Finding the share of O replaced by S that gives Ag2O (Pn-3m) a target band gap

The task was to determine at which share of O replaced by S Ag2O (Pn-3m) has a band gap of 1.65 eV to within 0.08 eV. I answered it with PBEsol runs in Quantum ESPRESSO. The available settings are limited to 0, 25, 50, 75 and 100 %, and I have no runs at any other value.

At 0 %, the first result was 0.00 eV. I started at the end of the available range and got a value that was too low. That leaves only the settings on one side, and I continued with 25 %, which gave 0.37 eV.

I continued in the same direction to 75 %, since the previous step had not gone far enough. It gave 1.14 eV. The direction was right, the step too small. At 100 % I obtained 1.64 eV. The result lies within the tolerance of the target, so no further runs are needed.